Search of crystals of two elements by maximum zone-centre phonon frequency without LO shift

Which of 14 crystals of two elements has a maximum zone-centre phonon frequency without LO shift of 696.2 cm⁻¹, within 20.0 cm⁻¹? The maximum zone-centre phonon frequency without LO shift is calculated for one candidate at a time, with r2SCAN in VASP.

The mean nearest-neighbour distance of every candidate is known from earlier calculations. Here they are.

```
candidate,mean nearest-neighbour distance (Å)
SrN2 (I4/mmm),1.6728
NiPt3 (Cu3Au type),2.7258
TiBi (NiAs type),2.8855
InAg3 (Cu3Au type),2.9632
AuSb2 (fluorite),2.9593
Si5Ge3 (Cmm2),2.3769
ZrSe (WC type),2.7498
BAs (wurtzite),2.0671
NiHg4 (Im-3m),2.6407
TiAu2 (I4/mmm),2.8101
OsAs2 (Pnnm),2.4564
ZrIr3 (Cu3Au type),2.8003
CaRh2 (cubic Laves),2.8087
LaGe3 (Cu3Au type),3.1392
```

We choose by mean nearest-neighbour distance. For crystals of two elements, a larger mean nearest-neighbour distance has mostly gone with a lower maximum zone-centre phonon frequency without LO shift. The calculation for CaRh2 comes first. It gives a maximum zone-centre phonon frequency without LO shift of 259.7 cm⁻¹. That is too low. So a crystal with a smaller mean nearest-neighbour distance is next: Si5Ge3, with 2.3769 Å. It gives 491.3 cm⁻¹. A linear estimate from the last two results gives a mean nearest-neighbour distance of about 1.9949 Å. The closest remaining candidate is BAs (2.0671 Å). Its result is 710.0 cm⁻¹. This crystal matches the target. The search ends.